**Mean nearest-neighbour distance of crystals that contain nitrogen and selection of a candidate**

This search concerns 12 crystals that contain nitrogen, of which one with a mean nearest-neighbour distance within 0.03 Å of 1.46 Å is to be found. Each candidate is evaluated separately in VASP with r2SCAN+rVV10. The mean atomic mass of each candidate is already known and is listed below.

| candidate | mean atomic mass (u) |
|---|---|
| Mo3N2 (R3m) | 63 |
| ZrCrCN (R3m) | 42 |
| Sc2InBN4 (Cmmm) | 34 |
| AlBN2 (Amm2) | 16 |
| Al2Ga2SbN3 (Cm) | 45 |
| InH2N (P3m1) | 33 |
| YScInN3 (Imm2) | 48 |
| VN (NiAs type) | 32 |
| Ta2N (R-3m) | 125 |
| BN (R3m) | 12 |
| AlB5P3N3 (Amm2) | 18 |
| LuMgNO (P4/mmm) | 57 |

For crystals that contain nitrogen, earlier results indicate that the mean nearest-neighbour distance is mostly larger where the mean atomic mass is higher. The candidates are chosen on this basis.

1. Al2Ga2SbN3 was calculated first and yielded 1.99 Å.
2. To bring the value down, the search moved to a lower mean atomic mass: AlBN2, with 16 u, gave 1.55 Å.
3. Since the value was above the target, BN was tried next, with a lower mean atomic mass of 12 u. The result was 1.44 Å.

A suitable crystal has been found in BN, with 1.44 Å, after three runs in total.